At which biaxial strain in the (010) plane does NiPtGe (Pm) have a strain normal to the plane of 2.5 %, within 0.3 %? The calculations below, done with PBE in SIESTA, answer this. We can only run the calculations at -1.6, -0.8, +0.8 and +1.6 %.

At +1.6 %, the first run gives -3.0 %.

The value so far is too low. Since a crystal that is stretched in a plane usually gets thinner across it, the next run was +0.8 %, which gave -1.5 %.

The linear estimate from the last two runs is about -1.33 %. The closest setting available is -1.6 %, giving 2.7 %.

That is within the tolerance of the target, so the search ends here.